# Finding the pressure that gives Rh (fcc) a target lattice parameter a

The task is to find the pressure at which Rh (fcc) has a lattice parameter a of 3.708 Å, to within 0.004 Å. The calculations use PBEsol in VASP 6.6.1. Our choice is restricted to 0, 5, 10, 15 and 20 GPa, because these are the only settings at which a run can be done.

We start at 0 GPa and obtain 3.779 Å. At this point the value is too high. Recall that pressure usually shortens the lattice parameters. Following this, we move to 5 GPa, which gives 3.759 Å.

The linear estimate from the two latest results is about 17.7 GPa. The closest setting to that is 20 GPa, which gives 3.707 Å. Since this lies within the tolerance, we stop here.